## Screening crystals of space group P4/mmm by longitudinal speed of sound

To identify, among 12 crystals of space group P4/mmm, a crystal with a longitudinal speed of sound of 4.585 km/s to within 0.080 km/s, PET-OMat-S calculations in UPET are carried out for one candidate after another.

The mean atomic mass is already known for every candidate and is listed in the following table.

```
candidate   mean atomic mass (u)
NbMo                        94.4
InAu                       155.9
MnFe2Co                     56.4
BaZrFe2O6                   43.6
SrCa2AsBr3                  68.9
Li3Sb                       35.6
Ti3Ni2Mo                    59.5
AlNi6Au                     72.0
Mn2Ni5Pt                    74.8
Co2AgIr                    104.5
NbMoCN                      53.7
Mn2Co2N                     48.3
```

The choice is guided by earlier results for crystals of space group P4/mmm, in which the longitudinal speed of sound is mostly lower where the mean atomic mass is higher.

1. The calculation for AlNi6Au, the first candidate, yields 5.252 km/s.
2. As the result exceeds the target, the next candidate should have a higher mean atomic mass. NbMo, with 94.4 u, yields 5.575 km/s.
3. The result for NbMo has moved away from the target, contrary to the rule of thumb, so the mean atomic mass is evidently not all that matters. The search continues nonetheless. Being too high, the result points towards a higher mean atomic mass. The choice falls on Co2AgIr (104.5 u), which gives 4.583 km/s.

The target of 4.585 km/s is matched to within the tolerance, and the search among the crystals stops here.